For Sr2ZrSnO6 (I4/m), the biaxial strain in the (100) plane is varied until the mean nearest-neighbour distance is 2.168 Å within 0.002 Å. All runs use PBEsol in SIESTA 5.4.2. No settings other than -2.4, -1.6, -0.8 and 0 % are available for runs.

A first run at 0 % yields 2.177 Å. The value so far is too high. Since stretching a crystal usually moves its atoms apart, the next run uses −1.6 %, which gives 2.156 Å. Taking the last two runs as a straight line, the target falls at about −0.69 %. The closest setting available, −0.8 %, yields 2.167 Å. This is within the tolerance. The search is complete after three runs.